### Maximum zone-centre phonon frequency without LO shift search among crystals of space group P4/mmm

Search among 11 crystals of space group P4/mmm for a maximum zone-centre phonon frequency without LO shift of 621 cm⁻¹ (tolerance 10 cm⁻¹). Each candidate run separately, r2SCAN in the unnamed code.

Mean nearest-neighbour distance for each candidate, from earlier calculations:

| candidate | mean nearest-neighbour distance (Å) |
|---|---|
| Mg3ZnO4 | 2.10 |
| GaAuTeSe | 2.80 |
| CuIr2W | 2.65 |
| TaAl4W | 2.70 |
| NbMo3 | 2.76 |
| LiZnPt2 | 2.58 |
| AgPd2Sn | 2.80 |
| FeNi | 2.51 |
| GaAgTeSe | 2.83 |
| Ru2WMo | 2.73 |
| BaSrPCl | 3.15 |

For crystals of space group P4/mmm, earlier results give a trend: where the mean nearest-neighbour distance is larger, the maximum zone-centre phonon frequency without LO shift is mostly lower. The choice of candidates follows this. Start with Ru2WMo: 216 cm⁻¹. Below target, so smaller mean nearest-neighbour distance next: Mg3ZnO4, mean nearest-neighbour distance 2.10 Å, gives 622 cm⁻¹. That meets the target of 621 cm⁻¹, so this crystal is the one looked for. Stopped after two runs.